Which of these 8 silver-doped crystals has a substitution energy of 2.310 eV, give or take 0.070 eV? One candidate at a time, MACE-MPA-0 calculations in MACE answer that. Based on earlier calculations, the candidates have the following distance to the site's neighbours:

| candidate | crystal structure | defect | mean distance to neighbours (Å) |
|---|---|---|---|
| Al4NiPtIrRu | Pmmm | Ag-doped, cell of 32 atoms | 2.82 |
| CoNi4Si10 | Immm | Ag-doped, cell of 30 atoms | 2.56 |
| MgZnSe2 | I-42d | Ag-doped, cell of 32 atoms | 2.65 |
| MgSe | wurtzite | Ag-doped, cell of 48 atoms | 2.70 |
| HfTiSi2 | Pmc2_1 | Ag-doped, cell of 32 atoms | 2.79 |
| TaWMo2 | Heusler | Ag-doped, cell of 32 atoms | 2.82 |
| LiHg | CsCl type | Ag-doped, cell of 32 atoms | 2.85 |
| ZnNiSb | half-Heusler | Ag-doped, cell of 24 atoms | 2.75 |

Going by earlier results for silver-doped crystals, those with a larger distance to the site's neighbours mostly have a lower substitution energy. This guides which one to try.

I began with Ag-doped LiHg and got a substitution energy of 0.304 eV.

The value falls short, so the choice falls on Ag-doped MgZnSe2, which has a smaller distance to the site's neighbours of 2.65 Å. It gives 2.456 eV.

Too high. Moving to a larger distance to the site's neighbours, the next candidate is Ag-doped MgSe at 2.70 Å, giving 2.324 eV.

This crystal matches 2.310 eV within tolerance, which ends the search.